### Setting the film height of HfTeSe (sheet) by share of Te replaced by As

For HfTeSe (sheet), I searched for the share of Te replaced by As that gives a film height of 3.377 Å, within 0.009 Å. The runs used PBEsol in GPAW. At the moment the only settings I can compute are 0, 8.33, 14.29 and 25 %.

Starting at 25 %, I got 3.444 Å.

My first run sat at the very end of the available settings. Its value came out too high. So the search can only move in one direction. I ran 14.29 % next. The result is 3.402 Å.

A straight line through the last two runs reaches the target at about 7.9 %. The nearest available setting is 8.33 %, which gives 3.396 Å.

The change went the right way but fell short. Going on to 0 % gives 3.351 Å.

Between the neighbouring settings 0 % and 8.33 %, the result passes through 3.377 Å. Neither of them lands within the tolerance, though. 8.33 % comes closest, with 3.396 Å. If the result changed linearly between them, the target would sit at roughly 4.8 %.